One of 12 crystals that contain indium is wanted whose band gap is 1.20 eV within 0.20 eV. The band gap comes from mBJ runs in VASP 6.6.1, one crystal per run. All crystal structures had been relaxed with PBEsol before these calculations.

The table gives the known mean atomic mass of every candidate.

| candidate | mean atomic mass (u) |
|---|---|
| InBO3 (R-3c) | 35 |
| In2BN3 (Cmc2_1) | 47 |
| ScInN2 (C2/m) | 47 |
| ScInCu2O4 (P-3m1) | 44 |
| ScIn5N6 (Cm) | 59 |
| Al2GaInO6 (R32) | 33 |
| Al2GaInO6 (R3) | 33 |
| In2Cd3GeO8 (Cm) | 55 |
| GaIn3N4 (P3m1) | 59 |
| In2O3 (R-3c) | 56 |
| InCuW2O8 (P2) | 56 |
| ScGaIn6O12 (R3) | 50 |

Guide for the choice: in earlier results for crystals that contain indium, the band gap was mostly smaller where the mean atomic mass was higher. InBO3 comes first and gives 4.97 eV. Too high, so next comes a crystal with a higher mean atomic mass: GaIn3N4, at 59 u. It gives 1.06 eV. This crystal is the one sought, and the search ends here.